We look for a band gap of 1.1 eV, within 0.2 eV, among 10 crystals that contain germanium. The candidates are calculated one after the other with HSE06@PBE, run in GPAW. The crystal structures were relaxed beforehand with PBEsol, a different method from the one used for these values. The mean atomic mass is already known for every candidate. It is listed below.

```
candidate     structure  mean atomic mass (u)
GeSnTe2            R-3m                111.63
Li2HgGeO4        C222_1                 43.89
Ge2SiN4             R3m                 32.77
GeSnO4             Cmmm                 42.56
GeSn3O8            C222                 46.40
HfSiGeSnO8           C2                 43.83
GeB12C2              Cm                 15.09
Cd4Si2GeSnN8         P1                 50.58
HfGeO4             Fmmm                 52.52
Sr3GeSe            P3m1                 82.89
```

Among crystals that contain germanium, a higher mean atomic mass has mostly gone with a smaller band gap in earlier results. This helps us decide which candidate to try.

The search opens with Cd4Si2GeSnN8, whose band gap turns out to be 2.2 eV. We are above the target, so the next crystal should have a higher mean atomic mass. Sr3GeSe fits, with 82.89 u, and gives 1.0 eV. This is within the tolerance of the target, so this crystal is the one we were looking for.